Calculations with PBE0 in PySCF, done one candidate at a time, are used to find which of 8 crystals that contain sulfur has a band gap of 2.79 eV within 0.09 eV. Structural relaxation preceded these calculations and was done with PBE. Each candidate's mean atomic mass, known beforehand, is given in the following table.

```
candidate,structure,mean atomic mass (u)
Pb2SeS,R-3m,131.4
CdS,wurtzite,72.2
Li2S,antifluorite,15.3
Cd2SeS,P3m1,84.0
TaCu3S4,P-43m,62.5
PbS,rock salt,119.6
InS,Pnnm,73.4
CdS,zinc blende,72.2
```

Earlier results for crystals that contain sulfur show that those with a higher mean atomic mass mostly have a smaller band gap. This guides the choice among the candidates. The first candidate is PbS, with a band gap of 1.65 eV. Since the result falls short of the target, Cd2SeS follows, its mean atomic mass being lower at 84.0 u. The result is 2.10 eV. With the result too low, TaCu3S4 is chosen for its lower mean atomic mass of 62.5 u. It returns 3.81 eV. The last two points, taken on a straight line, suggest a mean atomic mass of about 75.3 u. The best remaining match is InS, with 73.4 u, and its result is 2.91 eV. Search outcome: based on the results so far and the rule that guided the search, the wanted crystal should have a mean atomic mass between 73.4 u and 84.0 u. None of the untried candidates falls in that range. The closest result was that of InS, at 2.91 eV.